# Tuning the in-plane stress of SiGe6Sn3 (R3m) by biaxial strain in the (0001) plane

For SiGe6Sn3 (R3m), the biaxial strain in the (0001) plane is sought at which the in-plane stress equals 1.135 GPa within 0.100 GPa. All runs use GFN1-xTB in tblite 0.8.0. Of all possible settings, only -1, -0.5, +0.5 and +1 % are covered by calculations.

Starting at -1 % yields -1.150 GPa. Given that more stretching needs more tensile stress, and that the present result is too low, the search continues with -0.5 %. The value there is -0.571 GPa. Drawing a straight line through the two latest results puts the target near +0.97 %. At +1 %, the nearest setting, the result is 1.110 GPa. That result meets the target of 1.135 GPa within the tolerance, so no further runs are needed.

The table below gives every run in the sequence in which it was performed.

| strain (%) | in-plane stress (GPa) |
|---|---|
| -1 | -1.150 |
| -0.5 | -0.571 |
| 1 | 1.110 |